The density of Si3Ge3N8 (R-3m) was calculated with VASP at the PBE+D3(BJ) level for several values of the biaxial strain in the (0001) plane, until a value of 5.20 g/cm³ was reached within 0.01 g/cm³. Only the settings 0, +0.5, +1 and +1.5 % could be sampled in the calculations.

A first run at +0.5 % gave 5.29 g/cm³.

The value obtained so far was too high. Since stretching a crystal usually lowers its density, the search moved to +1.5 %, which gave 5.20 g/cm³.

Agreement within the tolerance was thereby reached after two runs, and the search was ended.